# Searching among crystals of four elements for a chosen Young's modulus

Which of 12 crystals of four elements has a Young's modulus of 88.96 GPa, to within 1.00 GPa? To find out, the Young's modulus is calculated for one candidate at a time with GFN1-xTB in tblite.

For each candidate, the volume per atom has already been calculated. Those values are as follows.

```
candidate,structure,volume per atom (Å³)
Al2InAuP4,Pmm2,22.582
Al5GaP5N,Cm,20.047
AlGaInAs3,Cc,23.512
GaIn4AsP4,R3m,25.806
Al2Ga2AsP3,Pmm2,22.025
AlGa2As2P,Cm,22.713
AlGa2As2P,C2,22.707
Al3GaIn6P10,C2,24.392
AlGaInP3,Cc,23.064
Ga4SbAs2P,I-42m,24.716
Al3GaInP5,Imm2,22.528
AlGaIn2P4,P3m1,24.009
```

Looking at earlier results for crystals of four elements, a larger volume per atom generally comes with a lower Young's modulus. This trend, limited to crystals of four elements, shapes the search.

We start with AlGa2As2P (Cm), which gives 81.77 GPa. To bring the value up, the next choice has a smaller volume per atom: Al3GaInP5, at 22.528 Å³, giving 88.11 GPa. With that result, the search has found its crystal, after two runs.